Calculations with PET-OMAD-S (UPET) were run on one candidate after the other to find which of 12 crystals that contain silicon has a density of 6.14 g/cm³, with a tolerance of 0.10 g/cm³.

Already available for all candidates is the mean atomic mass, as listed here.

| candidate | mean atomic mass (u) |
|---|---|
| ZrTa2MoSi8 (C222) | 64.48 |
| NbSi3Ge2C2 (Cm) | 43.31 |
| Ti3TaSi4 (Pm) | 54.61 |
| HfNbSi4 (F222) | 63.96 |
| Hf5SiN8 (R-3m) | 73.76 |
| Si4GePbN8 (R3m) | 36.02 |
| Si5Ge3 (Cm) | 44.79 |
| PdSi (Pnma) | 67.25 |
| AlAgSiTe2Se2 (C2) | 82.30 |
| HfTi3Si8 (Pmm2) | 45.56 |
| LiPd2Si (Heusler) | 61.97 |
| Zr2HfTiSi3Ge (Pm) | 70.71 |

The choice of candidates was guided by earlier results for crystals that contain silicon, in which those with a higher mean atomic mass mostly show a higher density.

First in line is Hf5SiN8, yielding 10.04 g/cm³. The value lies above the target. The search therefore moves to Si5Ge3, whose mean atomic mass of 44.79 u is lower, and obtains 3.56 g/cm³. The linear estimate based on the last two results is a mean atomic mass of about 56.32 u. Of the candidates not yet calculated, Ti3TaSi4 (54.61 u) lies nearest and yields 6.21 g/cm³. This matches 6.14 g/cm³ within the tolerance, and the search ends with this crystal.